Matching a set minimum direct gap within crystals that contain oxygen

One candidate at a time, calculations with PBE+U in GPAW 26.7.0 determine the minimum direct gap until one of 14 crystals that contain oxygen gives 2.3 eV within 0.1 eV. The geometries rest on a prior relaxation with PBE, a different method from the one used for the values.

Below, the table shows the mean atomic mass of each candidate, available beforehand.

| candidate | mean atomic mass (u) |
|---|---|
| ScInCu2O4 (P2/m) | 43.86 |
| ZnBe3O4 (Amm2) | 19.55 |
| Mg2As2O7 (C2/m) | 28.22 |
| LiTaO3 (Cmcm) | 47.18 |
| MgCd5O6 (Cm) | 56.86 |
| GaInCu2O4 (P-3m1) | 46.95 |
| TaAgO3 (Cmcm) | 67.36 |
| LiCoO2 (P6_3mc) | 24.47 |
| SnSe2O6 (P2_1/c) | 41.41 |
| Cs2BiPO4 (C2) | 71.22 |
| K2TaNbO6 (R3m) | 44.80 |
| BiVO4 (Cmmm) | 53.99 |
| HfMn2SnO6 (R3) | 50.31 |
| CrFeO3 (R32) | 31.17 |

In earlier results for crystals that contain oxygen, the minimum direct gap is mostly smaller when the mean atomic mass is higher. The candidates are chosen with this in mind.

1. A calculation for LiTaO3, the first candidate, gives a minimum direct gap of 3.8 eV.
2. The value is too high, so TaAgO3, with a higher mean atomic mass of 67.36 u, comes next and gives 1.9 eV.
3. Too low. A candidate with a lower mean atomic mass follows, namely MgCd5O6 at 56.86 u, and yields 0.2 eV.
4. MgCd5O6 moves the result away from the target, which shows that the mean atomic mass alone does not decide the outcome. Since the value lies below the target, the search picks HfMn2SnO6, whose mean atomic mass of 50.31 u is lower. It gives 2.2 eV.

This crystal is the one the search looks for, so the search stops here.